Which pressure gives TiSi2 (Fddd) a density of 4.21 g/cm³, within 0.01 g/cm³, is determined here by calculations with r2SCAN in the unnamed plane-wave code. Runs could be performed at 0, 3, 6 and 12 GPa and at no other settings.

To begin with, a run at 6 GPa gives 4.28 g/cm³.

Here the value was too high, and pressure raises the density. The next setting chosen on that basis was 0 GPa, giving 4.12 g/cm³.

Drawing a straight line through the last two results puts the target near 3.4 GPa, so the next run is at 3 GPa, the closest setting available. It gives 4.20 g/cm³.

Since this is within the tolerance of the target value, the search was complete after three runs.